The question is at which biaxial strain in the (001) plane the strain normal to the plane of CaV4CuO12 (P-1) reaches −0.637 %, within 0.060 %. It is answered by PBE calculations in VASP. No settings other than -1.5, -0.75, +0.75 and +1.5 % are accessible for the runs.

A first run at −1.5 % gives 0.627 %.

It is known that a crystal that is stretched in a plane usually gets thinner across it. With the current value too high, the search was therefore moved to +0.75 %, which gave −0.323 %.

From a straight line through the last two results, the target is expected near +1.49 %. The run is made at +1.5 % and gives −0.618 %.

This result is accepted, as it falls within the tolerance of the target. The search required three runs.

For reference, all runs are collected below in the order in which they were made.

| strain (%) | normal strain (%) |
|---|---|
| −1.5 | 0.627 |
| 0.75 | −0.323 |
| 1.5 | −0.618 |